## Screening crystals that contain iron for a set net spin moment per atom

We have 12 crystals that contain iron and want one with a net spin moment per atom of 0.791 μB, give or take 0.070 μB. Each candidate gets its own PBE calculation in Quantum ESPRESSO.

From earlier calculations, the density of states near the Fermi level of each candidate is known. The values are as follows.

```
candidate    structure  DOS within 0.2 eV of the Fermi level (states/eV per atom)
SrCaTiFeO6       F-43m                                                      0.314
MnFeNi3Pt3       P-4m2                                                      0.627
Fe2NiO3         I4/mmm                                                      0.807
Mn2Fe2Ni3Pd       Pmmm                                                      1.020
FeNiPt2           Pmmm                                                      1.039
MnFeCo3Pd3        P4mm                                                      0.937
Ca2TaFeO6       P4/mmm                                                      0.275
AlFe3Mo3Ge          Pm                                                      0.770
Fe2Co2Ni3         I4mm                                                      0.990
Fe4Co3              R3                                                      0.979
FeCo              Cmme                                                      1.016
FeCo3             Pmm2                                                      1.107
```

The search draws on a trend in earlier results for crystals that contain iron. Those with a higher density of states near the Fermi level mostly show a larger net spin moment per atom.

The search starts with FeCo. Its net spin moment per atom is 2.178 μB.

That is too high, so we pick a crystal with a lower density of states near the Fermi level: SrCaTiFeO6, with 0.314 states/eV per atom. It gives 0.200 μB.

That is too low, so we pick a crystal with a higher density of states near the Fermi level: AlFe3Mo3Ge, with 0.770 states/eV per atom. It gives 0.782 μB.

That matches the target of 0.791 μB, and the search ends after three runs.